The aim is a volume per atom of 9.1 Å³ for Ge3N4 (Fd-3m), within 0.1 Å³, and the setting to vary is the share of Ge replaced by Si. Each run is a PBEsol calculation in CP2K. I can only run the calculation at 0, 33.3, 66.7, 83.3 and 100 %, so I will restrict the search to these settings.

I begin at 0 %, which gives 10.3 Å³. My first run used a setting at one end of the range, and the value came out too high. That leaves settings on one side only, so I try 33.3 % next, which gives 9.7 Å³. A linear estimate based on the last two runs points to about 67 %. At 66.7 %, the nearest available setting, the result is 9.0 Å³. That meets the target 9.1 Å³ within the tolerance, and I stop.